Finding the share of Co replaced by Ir that gives MnCoGe2 (P6/mmm) a chosen longitudinal speed of sound

The question was at which share of Co replaced by Ir the longitudinal speed of sound of MnCoGe2 (P6/mmm) reached 5.62 km/s, within 0.04 km/s. We answered it with MACE-MPA-0 calculations in MACE. The available settings were 0, 33.3, 66.7 and 100 %. No others could be used.

At 66.7 %, the first run gave 5.03 km/s. This was too low. With one run only, the direction was unknown. A run at 0 % gave 5.62 km/s. The target was 5.62 km/s, and this result fell within the tolerance. The search ended.